The task is to find, among 11 crystals that contain beryllium, one whose maximum zone-centre phonon frequency without LO shift is 478.64 cm⁻¹ within 5.00 cm⁻¹. Calculations use MACE-MPA-0+D3(BJ) in MACE, one crystal at a time.

Known mean nearest-neighbour distance of the candidates, from earlier calculations, is listed below.

<table>
<tr><th>candidate</th><th>structure</th><th>mean nearest-neighbour distance (Å)</th></tr>
<tr><td>Zn3BeCd4S8</td><td>Pm</td><td>2.32</td></tr>
<tr><td>BeSe</td><td>zinc blende</td><td>2.23</td></tr>
<tr><td>MgBeHg2S4</td><td>P3m1</td><td>2.34</td></tr>
<tr><td>Mg3Zn2Be3S8</td><td>C2/m</td><td>2.24</td></tr>
<tr><td>BeHg4Te5</td><td>Imm2</td><td>2.67</td></tr>
<tr><td>Be3Cd3Se5S</td><td>P3m1</td><td>2.32</td></tr>
<tr><td>BeCd3Se2S2</td><td>Cmm2</td><td>2.32</td></tr>
<tr><td>BeCd2HgTe4</td><td>Pmm2</td><td>2.64</td></tr>
<tr><td>Zn3BeCd4Se8</td><td>Pm</td><td>2.45</td></tr>
<tr><td>BeCd2HgS4</td><td>Pmm2</td><td>2.31</td></tr>
<tr><td>MgBeCd2Te4</td><td>Cm</td><td>2.62</td></tr>
</table>

Among crystals that contain beryllium, a larger mean nearest-neighbour distance has mostly gone with a lower maximum zone-centre phonon frequency without LO shift in earlier results, and the choice follows this. Zn3BeCd4S8 is run first and yields 506.99 cm⁻¹. That is too high, so a crystal with a larger mean nearest-neighbour distance is next: Zn3BeCd4Se8, at 2.45 Å. It gives 477.40 cm⁻¹. The match to 478.64 cm⁻¹ identifies this crystal as the one sought. Two runs were made in all.